This page records a search among 14 crystals of three elements for a band gap of 0.4 eV (tolerance 0.1 eV). Calculations were done one by one with PBEsol+D3 in GPAW. All structures come from an earlier relaxation with PBE. I had the mean atomic mass for every candidate beforehand. Here it is:

| candidate | mean atomic mass (u) |
|---|---|
| SiSnC2 (P6_3mc) | 42.70 |
| Cu2NF (P-4m2) | 40.02 |
| Ge2SiN4 (Cc) | 32.77 |
| CaZn3O4 (Amm2) | 37.53 |
| SnSiO4 (Pmn2_1) | 35.13 |
| ZnSeO4 (Cmcm) | 34.72 |
| GaIn2P3 (P3m1) | 65.38 |
| SiSb2O7 (P6_3/m) | 38.36 |
| MgZn2O3 (Cmc2_1) | 33.84 |
| GaInSb2 (P3m1) | 107.02 |
| Si3Ge3N8 (Imm2) | 29.59 |
| ZnSnO3 (C2/m) | 46.42 |
| In3Sb2As (Imm2) | 110.48 |
| GeSnO4 (Pmn2_1) | 42.56 |

I chose the next candidate using a trend from earlier results for crystals of three elements: where the mean atomic mass is higher, the band gap is mostly smaller. The first candidate is SnSiO4, and its band gap comes out as 1.4 eV. That is too high, so next is a crystal with a higher mean atomic mass: GaIn2P3, with 65.38 u. It gives 0.4 eV. This crystal fits the target within the tolerance, and I stopped the search after two runs.